Out of 12 crystals that contain oxygen, which has a transverse speed of sound of 3.128 km/s, within 0.080 km/s? I computed candidates one after another with PBE in the unnamed code.

Each candidate's volume per atom, from earlier calculations:

| candidate | structure | volume per atom (Å³) |
|---|---|---|
| ZnCdGe2O6 | R3 | 11.769 |
| TiSnPb2O6 | P4mm | 13.854 |
| Zn3CdO4 | P-43m | 13.342 |
| NbAlPb2O6 | I4mm | 12.383 |
| La2ZrHfO7 | Imma | 14.493 |
| SrCaSn2O6 | P4/mmm | 13.628 |
| MgMnO3 | R-3 | 9.916 |
| InBO3 | R-3c | 10.876 |
| Ba3V2O7 | I4/mmm | 14.014 |
| Rb3KNi2O4 | Amm2 | 23.036 |
| SrCd3O4 | Pm-3m | 14.526 |
| K2OsMoO6 | P4/mmm | 12.157 |

Earlier results for crystals that contain oxygen show that a larger volume per atom mostly goes with a lower transverse speed of sound, which guides the choice here.

First up: SrCaSn2O6, giving 3.855 km/s. Above the target. A larger volume per atom is tried with SrCd3O4 (14.526 Å³), which gives 2.701 km/s. By a linear estimate the target needs a volume per atom of about 14.194 Å³. I ran Ba3V2O7 (14.014 Å³), the nearest remaining, and got 3.110 km/s. That is the one, so no further candidates need to be checked.